# Determination of the pressure that yields a prescribed lattice parameter a in HfTi2MoN4 (P3m1)

Calculations with PBE in VASP 6.6.1 are used to find the pressure for which HfTi2MoN4 (P3m1) attains a lattice parameter a of 2.955 Å, to within 0.001 Å. The settings considered here are restricted to 0, 1.5, 3, 4.5 and 6 GPa.

Starting at 0 GPa, the calculation gives 2.971 Å. It is known that pressure usually shortens the lattice parameters. With the current value too high, the calculation was therefore repeated at 1.5 GPa, which yielded 2.966 Å. A linear estimate from the last two runs places the target near 4.8 GPa. The closest setting available is 4.5 GPa, and it yields 2.955 Å. With this value, the target of 2.955 Å is met within the tolerance, so the search was ended after three runs.